**Finding the biaxial strain in the (110) plane that gives BaSrTi2O6 (Fm-3m) a wanted minimum direct gap**

We want to find the biaxial strain in the (110) plane at which BaSrTi2O6 (Fm-3m) attains a minimum direct gap of 1.66 eV, to within 0.01 eV. This is done with a series of calculations using WC in SIESTA. It should be kept in mind that the geometries come from a prior relaxation with PBE. A run is possible at each of 0, +0.5, +1 and +1.5 %, and these are the only settings we can use.

Starting at +1 %, we obtain 1.62 eV. So far the value is below the target. To learn which way to go, we make a second run at +1.5 %, and it returns 1.59 eV. Drawing a straight line through the two latest results, we expect the target near +0.33 %. We therefore run at +0.5 %, the closest setting available, and obtain 1.66 eV. That is within the tolerance around the target of 1.66 eV, which brings the search to an end.